### Searching among arsenic-doped crystals for a target substitution energy

To find a crystal with a substitution energy of -0.535 eV, within 0.070 eV, among 11 arsenic-doped crystals, the candidates are calculated successively with PBEsol in VASP 6.6.1.

For each candidate, the change in volume per atom has been determined in earlier calculations. These values are collected below.

| candidate | crystal structure | defect | change in volume (%) |
|---|---|---|---|
| Hg4Te3S | P-43m | As-doped, cell of 32 atoms | -1.65 |
| BaMg2Bi2 | P-3m1 | As-doped, cell of 30 atoms | -1.79 |
| Ca2Au2Pb | P4/mbm | As-doped, cell of 30 atoms | -1.39 |
| CoNi2Si6 | P-3m1 | As-doped, cell of 36 atoms | 1.23 |
| ZnGeP2 | I-42d | As-doped, cell of 32 atoms | 0.78 |
| Ti2Si3Ge | C222_1 | As-doped, cell of 24 atoms | -0.15 |
| Si5Sn | P3m1 | As-doped, cell of 24 atoms | -2.50 |
| Au2P3 | C2/m | As-doped, cell of 30 atoms | 0.91 |
| ZnCd5Te5Se | P3m1 | As-doped, cell of 36 atoms | -1.48 |
| Al2Fe3Si3 | P-1 | As-doped, cell of 32 atoms | 0.99 |
| HfPN3 | Amm2 | As-doped, cell of 30 atoms | 1.77 |

Previous results for arsenic-doped crystals indicate that the substitution energy is mostly higher where the change in volume per atom is larger. This relation informs the selection.

1. For As-doped Al2Fe3Si3, the first candidate, the calculation yields 1.231 eV.
2. To lower the result, the search moves to a smaller change in volume per atom, selecting As-doped BaMg2Bi2 (-1.79 %). The value obtained is -0.573 eV.

This crystal is therefore the one sought, and the search ends.